On the choice of pressure that gives V3Ga (Pm-3n) a desired mean nearest-neighbour distance

We ask what pressure brings the mean nearest-neighbour distance of V3Ga (Pm-3n) to 2.3722 Å, allowing a deviation of 0.0030 Å. The answer is sought through calculations with PBEsol in VASP 6.6.1. The calculations, however, can be carried out only at the settings 0, 4, 8 and 16 GPa, and the answer must therefore be sought among these values.

Starting at 0 GPa, one obtains 2.4320 Å. It is known that pressure usually brings the atoms closer together. With the current value too high, this fixes the side on which the search must continue, and the run with 4 GPa returned 2.4154 Å. The last two runs, joined by a straight line, suggest that the target is reached at about 14.4 GPa. We therefore take 16 GPa, the nearest setting, and obtain 2.3730 Å. The result falls within the tolerance of the target, and the search is complete after three runs.